Setting the thickness of a film with (100) faces to obtain a given mean nearest-neighbour distance for Te2Se (C2)

Calculations with PBEsol in VASP 6.6.1 locate the thickness of a film with (100) faces at which the mean nearest-neighbour distance of Te2Se (C2) comes to 2.6691 Å, accepting a deviation of 0.0020 Å. We compute this quantity only at 7.2, 10.8, 14.4 and 18 Å.

We start at 7.2 Å and obtain 2.6354 Å. The search starts at one end of the range, where the value turns out too low. The remaining settings all lie on one side, and the run with 14.4 Å returns 2.6603 Å.

The last step goes the right way but not far enough, so we continue to 18 Å, which gives 2.6680 Å. This run satisfies the tolerance and completes the search.